For WMoO6 (P2_1/m), the question was which strain along [010] under uniaxial stress would bring the minimum direct gap to 2.30 eV, within 0.02 eV. Runs with rev-vdW-DF2 in VASP 6.6.1 were made to settle it. The available settings were -2.4, -1.6, -0.8 and 0 %, and no calculations were made between or beyond them.

A first run was made at 0 %. It gave 1.97 eV. With the first run at the end of the available range and its result too low, every remaining candidate lay on one side. We took -0.8 % next and obtained 2.07 eV. Drawing a straight line through the last two results, we estimated the target at about -2.64 %. We ran at -2.4 %, the nearest available setting, and obtained 2.30 eV. With the result inside the tolerance around the target of 2.30 eV, the search finished after three runs.